Suppose a minimum direct gap of 2.3 eV is required, within 0.1 eV. Which of 10 crystals of space group I-4m2 provides it? We calculate candidates one at a time, using tblite with GFN1-xTB.

Earlier calculations give the following values of volume per atom for the candidates.

```
candidate  volume per atom (Å³)
Si2Ge                      22.7
Si5Ge                      22.3
Si6PbC7                    12.0
Si4GeC5                    11.5
B7PN6                       6.7
Si2C3                      10.0
Si4PbC5                    12.3
Si4SnC5                    11.7
Si6GeC7                    11.4
B3AsP2                     12.3
```

Earlier results for crystals of space group I-4m2 show that those with a larger volume per atom mostly have a smaller minimum direct gap. This guides the choice of the next candidate.

To start, we take Si2Ge, which gives 0.6 eV. To bring the value up, the next candidate has a smaller volume per atom: Si4PbC5 (12.3 Å³). It returns 2.0 eV. Drawing a straight line through the last two points suggests a volume per atom of roughly 10.1 Å³. We take Si2C3, with 10.0 Å³, and obtain 2.3 eV. This is the crystal we were looking for, so the search ends.